The aim is to find the biaxial strain in the (001) plane that brings the volume per atom of AlWO4 (Cmmm) to 9.780 Å³, to within 0.020 Å³. Each run is a calculation with HSE06 in the unnamed plane-wave code. Calculations are available only at -0.75, 0, +0.75 and +1.5 %.

Starting at +1.5 %, the result is 10.053 Å³. The value found up to this point is too high. Stretching a crystal usually gives it more volume, so the search moves to +0.75 %, where the result is 9.947 Å³.

A straight line through the last two runs reaches the target at about -0.43 %. The nearest available setting is -0.75 %, which gives 9.745 Å³. With the target between the results at -0.75 % and +0.75 %, 0 % is chosen next, between the two. It yields 9.844 Å³. No available setting meets the target of 9.780 Å³. Its value lies between the results for the neighbouring settings -0.75 % and 0 %, but both miss the tolerance. The nearest is -0.75 %, at 9.745 Å³, and a linear interpolation places the target at about -0.48 %.

The runs are listed here in the order in which they were made.

| strain (%) | volume per atom (Å³) |
|---|---|
| 1.5 | 10.053 |
| 0.75 | 9.947 |
| -0.75 | 9.745 |
| 0 | 9.844 |